Finding a crystal with a wanted band gap among sheets that contain silver

We searched 13 sheets that contain silver for a band gap of 0.482 eV within 0.070 eV, calculating one candidate at a time with PBEsol in GPAW 26.7.0.

Each candidate's mean nearest-neighbour distance, from earlier calculations:

```json
[
  {"candidate": "AgSbBr4", "mean nearest-neighbour distance (Å)": 2.80},
  {"candidate": "AgF2", "mean nearest-neighbour distance (Å)": 2.07},
  {"candidate": "Ga3Ag3Se4S2", "mean nearest-neighbour distance (Å)": 2.37},
  {"candidate": "AgBiP2Se6", "mean nearest-neighbour distance (Å)": 2.33},
  {"candidate": "AgBiCl4", "mean nearest-neighbour distance (Å)": 2.69},
  {"candidate": "NaAgBi2Cl8", "mean nearest-neighbour distance (Å)": 2.70},
  {"candidate": "AgC12", "mean nearest-neighbour distance (Å)": 1.56},
  {"candidate": "AgBiAs2Se6", "mean nearest-neighbour distance (Å)": 2.44},
  {"candidate": "GaAgSeS", "mean nearest-neighbour distance (Å)": 2.42},
  {"candidate": "AgBr", "mean nearest-neighbour distance (Å)": 2.71},
  {"candidate": "AgBiSb2Se6", "mean nearest-neighbour distance (Å)": 2.59},
  {"candidate": "GaAgTeSe", "mean nearest-neighbour distance (Å)": 2.53},
  {"candidate": "Ga2AgSbS5", "mean nearest-neighbour distance (Å)": 2.40}
]
```

Earlier results for sheets that contain silver show that those with a larger mean nearest-neighbour distance mostly have a larger band gap, which guides the choice.

Starting with GaAgTeSe, the band gap comes out as 0.000 eV.

Since the value is too low, we pick AgBr with its larger mean nearest-neighbour distance (2.71 Å) and obtain 1.751 eV.

By a straight line through the last two results, the target lies at a mean nearest-neighbour distance of about 2.58 Å. The closest remaining crystal, AgBiSb2Se6 (2.59 Å), gives 0.503 eV.

The target, 0.482 eV, is met within tolerance, so the search ends with this crystal after three runs.